For SrTiO3 (cubic perovskite), we look for the biaxial strain in the (001) plane at which the minimum direct gap comes to 4.44 eV within 0.01 eV. All runs use PBE0 and are done in VASP. We took structures that had already been relaxed with LDA. Runs can be done at -1.6, -0.8, 0, +0.8 and +1.6 %, but not at any setting in between or beyond.

At 0 %, the first result is 4.41 eV.

That is too low, and one run does not show which way to go, so a second run is made at +0.8 %. It gives 4.37 eV.

A straight line through the last two runs reaches the target at about -0.60 %. The nearest available setting is -0.8 %, which gives 4.42 eV.

A linear estimate from the last two runs points to about -1.44 %. We use -1.6 %, the nearest setting we can run, and obtain 4.44 eV.

That is close enough to the target of 4.44 eV, so the search ends after four runs.

The table below lists every run described above, in the order in which they were made.

```
strain (%)  minimum direct gap (eV)
0                              4.41
0.8                            4.37
-0.8                           4.42
-1.6                           4.44
```